This section asks what pressure brings the mean nearest-neighbour distance of TaVN2 (P3m1) to 1.952 Å. A tolerance of 0.001 Å applies, and the calculations use CHGNet 0.3.0 in the chgnet package. Runs can be carried out at 0, 1.5, 3 and 4.5 GPa, and at no other setting.

The search begins at 4.5 GPa, which yields 1.950 Å. So far the value is too low. The relevant fact is that pressure usually brings the atoms closer together. Accordingly, 1.5 GPa is tried next. Its result is 1.959 Å. The target lies between the results at 1.5 GPa and 4.5 GPa. The next run is therefore at 3 GPa, between the two. It gives 1.952 Å. This result is within the tolerance. No further run is needed.